For 11 bromine-doped crystals I look for a substitution energy of −0.231 eV, allowing 0.040 eV. The substitution energy is calculated in SevenNet 0.13.0 with SevenNet-0+D3(BJ), one candidate after another. The change in volume per atom of each candidate is known from earlier calculations and is listed below.

| candidate | crystal structure | defect | change in volume (%) |
|---|---|---|---|
| Zn2SeS | Pmn2_1 | Br-doped, cell of 32 atoms | 1.6 |
| Zn3CdSe4 | Pmm2 | Br-doped, +1.2% biaxial strain in the (100) plane, cell of 32 atoms | 0.6 |
| Hf4TeSe6S | Pm | Br-doped, cell of 24 atoms | 0.7 |
| HfNb3O6 | R-3 | Br-doped, cell of 40 atoms | 1.4 |
| ZrHf3Se5S3 | Cm | Br-doped, cell of 24 atoms | 0.4 |
| SbSeI | P2_1/c | Br-doped, cell of 36 atoms | −0.6 |
| GaIn3TeSe3 | P3m1 | Br-doped, cell of 32 atoms | 0.3 |
| Ga4TeSeS2 | P3m1 | Br-doped, cell of 32 atoms | −1.0 |
| Cd8Se3S5 | P3m1 | Br-doped, cell of 48 atoms | 1.0 |
| WMoSe2S2 | P3m1 | Br-doped, cell of 24 atoms | 0.7 |
| Ga2SeS | P3m1 | Br-doped, cell of 32 atoms | 0.0 |

For bromine-doped crystals, earlier results show that a higher substitution energy mostly comes with a larger change in volume per atom. This guides my choice among the candidates. The first candidate is Br-doped HfNb3O6, and its substitution energy comes out as 3.242 eV. Since the result lies above the target, I choose a candidate with a smaller change in volume per atom. It is Br-doped SbSeI (−0.6 %), and the result is −0.202 eV. The search is complete after two runs, since this is the crystal sought.